This record follows a search through 12 crystals that contain copper for a Young's modulus of 127 GPa, within 5 GPa. Each candidate is calculated in turn with PET-OMAD-S, using UPET.

For each candidate, the volume per atom from earlier calculations is as follows.

```
candidate           volume per atom (Å³)
Cs2ScCuCl6 (P-3m1)                 26.87
Cu3SbTe4 (I-42m)                   27.36
TiCu (CsCl type)                   13.99
GaCu3N (Pm-3m)                     12.03
NiCuSn (I4/mmm)                    14.39
Cu6AuPt (Fm-3m)                    12.52
Al2Cu5Rh (R-3m)                    12.25
CuAu (P4/mmm)                      14.18
CuSiAsS (R3m)                      18.73
Cu3AgPt2 (Amm2)                    13.52
CuRu (R-3m)                        12.62
GaIn4CuS8 (F-43m)                  20.87
```

Among crystals that contain copper, a larger volume per atom has mostly gone with a lower Young's modulus in earlier results. We use this to pick the next candidate.

The search begins with Cu6AuPt, and the result is 154 GPa. The value is too high, which points to a larger volume per atom. The next choice, NiCuSn at 14.39 Å³, yields 126 GPa. That matches the target of 127 GPa, so this crystal is the one sought.